For W2Mo2Se5S3 (P3m1), the pressure is adjusted until the calculated band gap lies within 0.02 eV of 0.94 eV. All runs use HSE06@PBE in GPAW 26.7.0. The atomic positions and cell shapes come from an earlier relaxation with PBE+D3(BJ). Runs can be performed at 0, 2, 4, 6 and 8 GPa, and at no other setting.

The first run, at 4 GPa, gives 0.84 eV. Since the result lies below the target and one run fixes no direction, a further run is made at 0 GPa. It yields 1.07 eV. The linear estimate based on the last two runs is 2.3 GPa. At 2 GPa, the nearest setting available, the result is 0.94 eV. The result lies within the tolerance, so the search ends here.